I looked for a crystal among 14 films with (001) faces whose ionisation energy is 6.01 eV to within 0.10 eV, computing one at a time with HSE06@PBE in GPAW. Relaxation was done separately, with PBE. Each candidate's band gap, from earlier calculations:

```
candidate     crystal structure                     film  band gap (eV)
KClO4(001)                    –    7 Å, O at the surface          7.417
MgC2(001)                I4/mmm                   11.3 Å          3.658
AgCl(001)             rock salt                   16.9 Å          2.509
KSbSe2(001)                P2/c                   12.5 Å          1.681
NaBiO2(001)                C2/c                    9.6 Å          2.970
Ag2CO3(001)              P2_1/m                   15.0 Å          2.132
KI(001)               rock salt                   10.8 Å          4.808
TaNO(001)                P2_1/c                    5.1 Å          3.059
Rb2K3F5(001)                  –  14 Å, Rb at the surface          6.549
NbInO4(001)                P2/c                    5.2 Å          4.408
CsGaS2(001)                C2/c                   13.8 Å          3.679
Si(001)                 diamond          5.5 Å, H-capped          2.732
YN(001)               rock salt                   14.7 Å          1.320
ZrSiO4(001)              I4_1/a                    5.3 Å          6.119
```

For films with (001) faces, previous calculations show band gap and ionisation energy mostly rising together: a larger band gap, a higher ionisation energy. The choice follows from that.

Rb2K3F5(001) goes first and gives an ionisation energy of 7.15 eV. Since the value is too high, the next candidate is KI(001), whose band gap is smaller (4.808 eV). Result: 6.39 eV. A straight line through the last two results puts the target at a band gap of about 3.938 eV. Closest among those left is CsGaS2(001) (3.679 eV), which gives 6.00 eV. It matches 6.01 eV, which ends the search after three runs.